To find an electron affinity of 4.066 eV, within 0.060 eV, among 11 single layers that contain bromine, I ran PBE+D3(BJ) calculations in GPAW 26.7.0 for one candidate after another. Earlier calculations provide the mean nearest-neighbour distance for every candidate, as shown in the following table.

| candidate | mean nearest-neighbour distance (Å) |
|---|---|
| Zn2AsBr | 2.4460 |
| ZrBrN | 2.3871 |
| NbSe2Br2 | 2.5442 |
| TiPbBr6 | 2.5896 |
| TiBrN | 2.2022 |
| SbBr3 | 2.8293 |
| CaCdBr4 | 2.8250 |
| ZnGeBr6 | 2.5267 |
| SbBrO | 2.5475 |
| MoTe4Br | 2.7716 |
| YBr3 | 2.7974 |

Earlier results for single layers that contain bromine show that those with a larger mean nearest-neighbour distance mostly have a smaller electron affinity, and this is used to guide the choice of candidates.

The first candidate is YBr3, with a calculated electron affinity of 3.455 eV. Since the result is below the target, I chose a crystal with a smaller mean nearest-neighbour distance, namely SbBrO (2.5475 Å), which gave 4.938 eV. That is too high, so the next candidate should have a larger mean nearest-neighbour distance: MoTe4Br, at 2.7716 Å. It gave 4.095 eV. This crystal is therefore the one that was sought.